Which of 10 crystals of space group Cm has a volume per atom of 26.28 Å³, within 0.60 Å³? To answer this, the volume per atom is calculated for one candidate at a time with PET-OMat-S in UPET. The mean atomic mass of each candidate is already known and is listed below.

| candidate | mean atomic mass (u) |
|---|---|
| Ti2Pt2SeS7 | 65.8 |
| Zn2CdO3 | 48.5 |
| Al5As3P2 | 42.2 |
| Cd6Te3SeS2 | 100.0 |
| Si2Ge7Sn3 | 76.7 |
| AlIn6Sb7 | 112.0 |
| GaSb2AsP2 | 75.0 |
| Al2In6SbN7 | 60.2 |
| In6PN5 | 65.8 |
| MgCd3HgSe5 | 95.7 |

Earlier results for crystals of space group Cm show that those with a higher mean atomic mass mostly have a larger volume per atom. This trend, which holds for crystals of space group Cm, guides the choice of candidates. Beginning with Ti2Pt2SeS7, the result is 20.00 Å³. That falls short, so the next candidate is MgCd3HgSe5, with a higher mean atomic mass of 95.7 u. The calculation gives 29.46 Å³. The result is above the target, which points to a crystal with a lower mean atomic mass. Si2Ge7Sn3, whose mean atomic mass is 76.7 u, gives 26.17 Å³. Being within the tolerance, this crystal satisfies the search, and no further candidates are examined.